Among 10 crystals that contain magnesium, the aim is a bulk modulus of 132.02 GPa (tolerance 4.00 GPa). Candidates are calculated one by one using PBE in VASP 6.6.1.

Earlier calculations give the formation energy of each candidate:

| candidate | formation energy (eV/atom) |
|---|---|
| Mg2ZrSnO6 (P4/mmm) | -2.007 |
| Mg2ZrHfO6 (R3) | -3.157 |
| Mg3ZnSe4 (Pm-3m) | -1.022 |
| Mg2ZnCdS4 (I-42m) | -1.064 |
| RbMgScN2 (P-4m2) | -0.796 |
| Mg7Ta (Fm-3m) | 0.172 |
| CaMgTeSe (R3m) | -1.393 |
| MgGeSn2O6 (R3) | -1.661 |
| MgSc2SiO6 (P-6m2) | -2.934 |
| Mg7Ti (Fm-3m) | 0.083 |

Prior data on crystals that contain magnesium link a higher formation energy with a lower bulk modulus in most cases. This relation directs the search.

The search begins with MgSc2SiO6. Its calculated bulk modulus is 157.41 GPa. Too high: the next candidate needs a higher formation energy. Mg2ZrSnO6, at -2.007 eV/atom, yields 156.13 GPa. Since the value lies above the target, we choose CaMgTeSe, a crystal with a higher formation energy (-1.393 eV/atom). It returns 46.53 GPa. Linear estimation gives a formation energy of about -1.872 eV/atom for the target. Among the candidates left, MgGeSn2O6 lies nearest at -1.661 eV/atom, and its result is 121.73 GPa. The search ends without a match. The results so far and the guiding rule place the wanted crystal at a formation energy between -2.007 eV/atom and -1.661 eV/atom, yet no untried candidate lies in that interval. The closest result, 121.73 GPa, belongs to MgGeSn2O6.